The task is to find the biaxial strain in the (0001) plane at which WSe2 (P6_3/mmc) has a mean nearest-neighbour distance of 2.530 Å, to within 0.001 Å. The mean nearest-neighbour distance is calculated with PBE+D3(BJ) in VASP 6.6.1. Only the settings -2, -1, 0, +1 and +2 % are available for the runs, so the answer has to be one of these.

We start at 0 %. The result is 2.536 Å. It is known that stretching a crystal usually moves its atoms apart. Since the value so far is too high, this points the search toward −2 %, and that setting gives 2.525 Å. A linear estimate based on the last two runs gives about −1.1 %. Running at the nearest setting, −1 %, yields 2.530 Å. Since this value lies within the tolerance, no further run is needed.

Every calculation mentioned above appears in the table below, listed in the order it was run.

```
strain (%)  mean nearest-neighbour distance (Å)
0                                         2.536
−2                                        2.525
−1                                        2.530
```